We search among 10 crystals that contain niobium for one with a formation energy of −2.70 eV/atom within 0.10 eV/atom, computing one candidate after the other with r2SCAN in VASP 6.6.1. Earlier calculations supply the mean nearest-neighbour distance for all candidates. We list them in the table below.

```
candidate   structure  mean nearest-neighbour distance (Å)
NbVO5              Cc                               1.7754
Nb3Sb           Pm-3n                               2.7169
Nb2SbAsO10         Pm                               1.8641
LiNb2O5          Pnma                               1.8859
NbAl3Mo4       P4/mmm                               2.6346
NbMo5N6          C2/m                               2.1658
HfTiNb2Si8         P2                               2.5604
TiNbN2           Imma                               2.1425
Ti2NbVO8           Cm                               1.8733
Ta10NbV          C2/m                               2.8105
```

Earlier results for crystals that contain niobium show that those with a larger mean nearest-neighbour distance mostly have a higher formation energy. We use this to guide the choice.

1. NbAl3Mo4 comes first. Its formation energy is −0.08 eV/atom.
2. The result exceeds the target. Next comes NbVO5, whose mean nearest-neighbour distance is smaller at 1.7754 Å, and it yields −2.70 eV/atom.

With this the target −2.70 eV/atom is reached, and this crystal is our answer. The search uses two runs.